A search among crystals that contain iron for a prescribed mean nearest-neighbour distance

Calculations with optB88-vdW, performed in VASP 6.6.1 for one candidate at a time, are used to find which of 13 crystals that contain iron has a mean nearest-neighbour distance of 2.768 Å to within 0.010 Å. For all candidates, the mean atomic mass is available in advance, as shown below.

| candidate | structure | mean atomic mass (u) |
|---|---|---|
| Fe3As | Cu3Au type | 60.6 |
| FeCo3 | Cu3Au type | 58.2 |
| Fe2CoPt | P-6m2 | 91.4 |
| FePb | P2_13 | 131.5 |
| Fe2CoNi | P4/mmm | 57.3 |
| FeSi | P2_13 | 42.0 |
| FeCo | CsCl type | 57.4 |
| AlFe | CsCl type | 41.4 |
| VFe | CsCl type | 53.4 |
| FeNi3 | Cu3Au type | 58.0 |
| Fe2NiPt | P2/m | 91.4 |
| MnFe2Pt | P-6m2 | 90.4 |
| Sr2MnFeO6 | Fm-3m | 38.2 |

The choice of candidates is guided by earlier results for crystals that contain iron, in which a higher mean atomic mass mostly accompanies a larger mean nearest-neighbour distance.

For FeCo3, the first candidate, the mean nearest-neighbour distance comes out as 2.494 Å.

The value is below the target. A higher mean atomic mass is therefore sought, and Fe2CoPt (91.4 u) is calculated next, giving 2.520 Å.

As the result falls short of the target, the next candidate should have a higher mean atomic mass. FePb, at 131.5 u, is chosen and yields 2.764 Å.

The search among the crystals is therefore complete, with this crystal meeting the target of 2.768 Å.